At which biaxial strain in the (0001) plane does the minimum direct gap of Bi2Sb4Te9 (P-3m1) reach 0.564 eV, within 0.010 eV? We answer this with HSE06 calculations in VASP. The structures themselves were relaxed with r2SCAN+D3(BJ), not with the method used for the values. Keep in mind that runs can be done at -4.5, -3, -1.5 and 0 % and nowhere in between.

The first run, at 0 %, gives 0.474 eV. The first result, taken at an end of the range, was too low. That leaves settings on one side only, so we go on with -1.5 %, which yields 0.566 eV. That is close enough to the target of 0.564 eV, and we are done after two runs. Between the runs, exactly 0.564 eV would lie at about -1.47 %, by interpolation.